Which of 11 crystals that contain caesium has a band gap of 3.9 eV, within 0.2 eV, was determined by calculating the band gap of the candidates one by one with HSE06@PBE in GPAW. The crystal structures had been relaxed beforehand with PBE. Values of the mean atomic mass, available for all candidates beforehand, are collected below.

```
candidate   structure  mean atomic mass (u)
CsPbI2Cl       P4/mmm                   126
CsNaGeAs2        Ima2                    76
Cs3BiSbBr9       P3m1                   103
CsGeBr3        I4/mcm                    89
CsRbHfF6         P3m1                    57
Cs2IBr         P4/mmm                   118
CsSrBr3          Pnma                    92
Cs2CaHgF6       Fm-3m                    62
Cs2Te        P6_3/mmc                   131
Cs2NaInF6       Fm-3m                    52
CsAgF2           R-3m                    70
```

Among crystals that contain caesium, a higher mean atomic mass has been found in earlier results to go mostly with a smaller band gap, and the selection was guided accordingly.

1. For CsGeBr3, the first candidate, the band gap was calculated as 1.3 eV.
2. As the value was too low, CsRbHfF6 was taken next because of its lower mean atomic mass of 57 u. A value of 9.2 eV was obtained.
3. Fitting a straight line to the last two results pointed to a mean atomic mass of about 78 u. Next was CsNaGeAs2, with 76 u, the nearest available. Result: 1.3 eV.
4. According to a linear estimate, the target corresponded to a mean atomic mass of about 70 u. The next candidate was CsAgF2 (70 u), which gave 3.9 eV.

Since this result lies within the tolerance, the search was concluded with this crystal.